Question: at which pressure does the lattice parameter b of NaAuTe4 (P2/c) reach 4.3388 Å, within 0.0300 Å? I answer it with PBE calculations in VASP. The settings available to me are 0, 2, 4 and 8 GPa, and no others.

Starting point: 0 GPa, giving 4.7815 Å. Pressure usually shortens the lattice parameters. With the current value too high, that points me to 2 GPa, and the run there gives 4.4782 Å. The value moved toward the target without reaching it, so I continue to 4 GPa and get 4.3413 Å. That is inside the tolerance, and I need no further runs.

For reference, here are all the runs, in the order I ran them.

```
pressure (GPa)   b (Å)
0               4.7815
2               4.4782
4               4.3413
```